The density of SnPb3S4 (P4/mmm) should come to 7.373 g/cm³, within 0.020 g/cm³. I search over the biaxial strain in the (110) plane, with LDA in CP2K. I have no settings other than 0, +0.8, +1.6 and +2.4 % to work with.

I begin with 0 % and get 7.488 g/cm³. So far the result is too high. I know that stretching a crystal usually lowers its density. That points to +1.6 %, and there I got 7.268 g/cm³.

A straight line through the last two runs reaches the target at about +0.84 %. The nearest setting available is +0.8 %, which gives 7.378 g/cm³. This is close enough to 7.373 g/cm³. The search ends after three runs.

I collect all runs in the table below, earliest first.

| strain (%) | density (g/cm³) |
|---|---|
| 0 | 7.488 |
| 1.6 | 7.268 |
| 0.8 | 7.378 |